### Data on films that contain aluminium: selection by electron affinity

A crystal with an electron affinity of 4.307 eV, to within 0.070 eV, is to be found among 8 films that contain aluminium. Each candidate is calculated in turn with rSCAN in VASP 6.6.1. The geometries were taken from an earlier relaxation with r2SCAN. The band gap of each candidate, known from earlier calculations, is listed in the following table.

| candidate | crystal structure | film | band gap (eV) |
|---|---|---|---|
| AlGaInAs3(11-20) | P3m1 | 8.2 Å | 1.43 |
| Al4GaSb2As3(11-20) | R3m | 8.3 Å | 1.18 |
| Al4CO4(010) | Cmc2_1 | 8.6 Å | 0.84 |
| ScAlN2(11-20) | R3m | 6.6 Å | 2.31 |
| Al2GaSb2As(010) | Imm2 | 19.1 Å | 0.75 |
| Al3Sb2As(010) | Imm2 | 12.7 Å | 0.94 |
| GaAlN2(11-20) | P3m1 | 4.7 Å | 1.93 |
| AlN(10-10) | wurtzite | 16.2 Å | 3.21 |

Among films that contain aluminium, a larger band gap has mostly been found together with a smaller electron affinity in earlier results, and the selection was guided accordingly. The calculation for the first candidate, AlN(10-10), yields 2.672 eV. Since the value is too low, a candidate with a smaller band gap is chosen. AlGaInAs3(11-20) (1.43 eV) gives 3.968 eV. A straight line through the last two results puts the target at a band gap of about 0.96 eV. Of the remaining candidates, Al3Sb2As(010) comes closest (0.94 eV), and it gives 4.237 eV. The target of 4.307 eV is matched within the tolerance by this crystal, and the search was closed after three runs.